## Screening of crystals of space group Pm that contain nitrogen for a target minimum direct gap

The search concerns which of 10 crystals of space group Pm that contain nitrogen has a minimum direct gap of 4.279 eV to within 0.100 eV. Candidates are evaluated one by one using revPBE in GPAW 26.7.0. Structural relaxation was performed separately, using PBEsol, before the properties were computed.

The candidates are listed below together with their known mean atomic masses.

| candidate | mean atomic mass (u) |
|---|---|
| HfSi4GeN8 | 34.0 |
| Si4GeSnN8 | 29.7 |
| ScAl2InN4 | 33.7 |
| In3BN4 | 51.4 |
| ScIn3N4 | 55.7 |
| Si5GeN8 | 23.2 |
| AlGa6InN8 | 42.0 |
| ScAl2GaN4 | 28.1 |
| AlIn3N4 | 53.4 |
| NbZn2BiN4 | 61.1 |

The choice of candidates is guided by earlier results for crystals of space group Pm that contain nitrogen, in which those with a higher mean atomic mass mostly show a smaller minimum direct gap.

The search begins with ScIn3N4, for which a minimum direct gap of 0.806 eV is calculated. A lower mean atomic mass is sought next because the value is too low, and Si5GeN8, with a mean atomic mass of 23.2 u, gives 4.322 eV. This result is within the tolerance, so this crystal was identified as the one sought.